Target: a maximum zone-centre phonon frequency without LO shift of 863.69 cm⁻¹ for ReO3 (P6_322), within 3.00 cm⁻¹. Setting: biaxial strain in the (0001) plane. Method: PBE in CP2K. Calculations are available only at -3, -1.5, 0, +1.5 and +3 %.

Run one uses 0 % and gives 879.77 cm⁻¹. The result is too high. To find the direction, we run at +3 % and obtain 841.40 cm⁻¹. A straight line through the last two points meets the target near +1.3 %. We take +1.5 %, the nearest setting, which gives 861.97 cm⁻¹. This value is close enough to 863.69 cm⁻¹. The search is complete after three runs.